The aim is to identify the pressure for which Cs4Au6S5 (P31m) exhibits a band gap of 2.126 eV within 0.005 eV. The calculations employ PBEsol as implemented in the unnamed code. The available runs are restricted to settings of 0, 0.5, 1 and 2 GPa.

The search starts at 0.5 GPa and returns 2.154 eV.

Because the value is too high and one run alone does not reveal which way to proceed, a second calculation at 0 GPa is carried out. It returns 2.189 eV.

From a linear estimate through the last two points, the target is expected near 0.90 GPa. We therefore run at 1 GPa, the closest available setting, and obtain 2.127 eV.

This falls within the tolerance, and the search is accordingly concluded.